At which strain along [0001] under uniaxial stress does the mean nearest-neighbour distance of Cs2Ba3Sr3 (R3m) reach 4.373 Å, within 0.005 Å? Calculations with PBE in VASP answer this. Only the values -2, -1, 0, +1 and +2 % can be sampled in the calculations.

At -2 %, the first run gives 4.328 Å.

The last value was too low. It is known that stretching a crystal usually moves its atoms apart. This points to -1 % as the next setting. The run gave 4.372 Å.

This value is close enough to the target. The search is complete after two runs.